This search asks at which isotropic strain the shortest interatomic distance of PbSe (rock salt) reaches 3.00 Å, within 0.01 Å. PBEsol calculations in the unnamed plane-wave code answer it. The data set contains runs at -1.5, -1, -0.5, 0, +0.5, +1, +1.5, +2, +2.5 and +3 % only.

The first run, at 0 %, gives 3.05 Å.

The value so far is too high. Since stretching the lattice lengthens the bonds, the search moves to −0.5 %, which gives 3.04 Å.

A straight line through the two latest runs hits the target at roughly −2.50 %. At −1.5 %, the nearest available setting, the result is 3.00 Å.

With this result inside the tolerance, the search is complete.